Looking for a target formation energy among crystals of space group C2/m

Out of 10 crystals of space group C2/m, we want the one with a formation energy of -1.614 eV/atom, give or take 0.090 eV/atom. Each candidate gets its own SevenNet-l3i5+D3(BJ) run in SevenNet.

Here is what earlier calculations give for the mean nearest-neighbour distance of each candidate.

| candidate | mean nearest-neighbour distance (Å) |
|---|---|
| HfTi3O8 | 1.97 |
| SnH4N2F2 | 1.32 |
| Al4GeO8 | 1.80 |
| Sb2Te2O | 2.53 |
| Y6ScInN8 | 2.38 |
| SbAsTe2S | 2.65 |
| ZnSnO3 | 1.98 |
| SnSeS | 2.63 |
| ScInN2 | 2.28 |
| AgBiCl4 | 2.73 |

Here is a useful trend. Among crystals of space group C2/m, when the mean nearest-neighbour distance is larger, the formation energy is mostly higher too. Earlier results show this. We follow it. The first run is HfTi3O8, and it gives -3.171 eV/atom. Too low. So next we want a larger mean nearest-neighbour distance. That's SbAsTe2S, at 2.65 Å. It gives -0.136 eV/atom. The straight line through the last two results hits the target near 2.32 Å in mean nearest-neighbour distance. Of the crystals left, ScInN2 is nearest, with 2.28 Å. It comes out at -0.955 eV/atom. A linear estimate from the last two results says: mean nearest-neighbour distance near 1.98 Å. The nearest candidate left is ZnSnO3, with 1.98 Å. Result: -1.596 eV/atom. Good. This is the crystal we wanted.